## How the strain normal to the plane of CoNiCu (I4mm) depends on biaxial strain in the (100) plane: status of the search

The aim of this search is the biaxial strain in the (100) plane that brings the strain normal to the plane of CoNiCu (I4mm) to -0.72 % within 0.10 %. All runs use EAM in LAMMPS. I have set up calculations at -2, -1, +1 and +2 % only. Settings between these values are not possible.

At -1 % I get 0.74 %.

The value so far was too high. Since a crystal that is stretched in a plane usually gets thinner across it, I moved to +2 %, on the side this points to, and obtained -1.19 %.

Drawing a straight line through the last two results, I estimate the target at roughly +1.3 %. I ran the closest available setting, +1 %, and got -0.66 %.

That is close enough to the target of -0.72 %, and the search ends here.